**The lattice parameter a of CaZrI2O2 (P4mm) as a function of pressure**

The question is this. At which pressure does the lattice parameter a of CaZrI2O2 (P4mm) reach 3.764 Å, within 0.001 Å? We answer it with calculations using LDA in CP2K. The available settings are limited to 0, 0.5, 1 and 2 GPa. Other settings cannot be computed.

The first run, at 0.5 GPa, gives 3.758 Å.

Here the result is too low. Since pressure usually shortens the lattice parameters, we can tell where to look rather than guess. The next run uses 0 GPa, and it yields 3.764 Å. The result lies within the tolerance, so no further runs are needed.